**Dependence of the minimum direct gap of AlGa3B2N6 (Cm) on pressure**

At which pressure does the minimum direct gap of AlGa3B2N6 (Cm) come to 2.871 eV, within 0.007 eV? The question is addressed by calculations with PBEsol, carried out in ABINIT. Calculations are available only at 0, 2.5, 5 and 10 GPa, so the question can be answered only for these settings.

For the first run, at 0 GPa, the value obtained is 2.793 eV. Because the opening run at the extreme end of the range already produced a value below the target, the search could move in one direction only. At 5 GPa the result was 2.873 eV. With this value inside the tolerance, no further runs are needed. An interpolation between the calculated points places exactly 2.871 eV at about 4.87 GPa.